The question was which of 13 crystals of space group R-3m comes to a transverse speed of sound of 1.60 km/s, within 0.10 km/s. I calculated the transverse speed of sound one candidate at a time with PET-OMAD-S in UPET 0.3.1.

I started from the known mean atomic mass of each candidate, listed in the table below.

<table>
<tr><th>candidate</th><th>mean atomic mass (u)</th></tr>
<tr><td>Pb2NCl</td><td>116.0</td></tr>
<tr><td>Ca2PI</td><td>59.5</td></tr>
<tr><td>Sr2BN2Cl</td><td>41.6</td></tr>
<tr><td>Zn4C3</td><td>42.5</td></tr>
<tr><td>ScAl2BiN4</td><td>45.5</td></tr>
<tr><td>Li4AgCl5</td><td>31.3</td></tr>
<tr><td>HgPbTe2</td><td>165.7</td></tr>
<tr><td>Bi4Te3</td><td>174.1</td></tr>
<tr><td>Al3Cu</td><td>36.1</td></tr>
<tr><td>TaBiS2</td><td>113.5</td></tr>
<tr><td>Cu2AgPt</td><td>107.5</td></tr>
<tr><td>Cu</td><td>63.5</td></tr>
<tr><td>Zr3Nb2N5</td><td>53.0</td></tr>
</table>

Earlier results for crystals of space group R-3m show that those with a higher mean atomic mass mostly have a lower transverse speed of sound, and I used this to guide the choice.

My first choice was Ca2PI, and its transverse speed of sound turned out to be 2.47 km/s. This was too high, which called for a higher mean atomic mass. I chose TaBiS2 at 113.5 u, and the result was 1.89 km/s. Being too high, the result pointed to a crystal with a higher mean atomic mass. That was Pb2NCl, at 116.0 u, with a result of 1.61 km/s. That makes this crystal the one being looked for, and the search stops here.